On the pressure required for a chosen mean nearest-neighbour distance in MoN2 (P6_3/mmc)

At which pressure does the mean nearest-neighbour distance of MoN2 (P6_3/mmc) reach 1.5992 Å, within 0.0010 Å? Calculations with mBEEF in VASP 6.6.1 are used to find out. The accessible settings are limited to 0, 5, 10, 15 and 20 GPa.

The search begins at 10 GPa, which gives 1.6048 Å.

It is established that pressure usually brings the atoms closer together. With the value so far too high, the search continues at 20 GPa. The result is 1.5931 Å.

A straight line through the last two runs reaches the target at about 14.8 GPa. The nearest available setting is 15 GPa, which gives 1.5989 Å.

The search ends here, after three runs. The result is within the tolerance.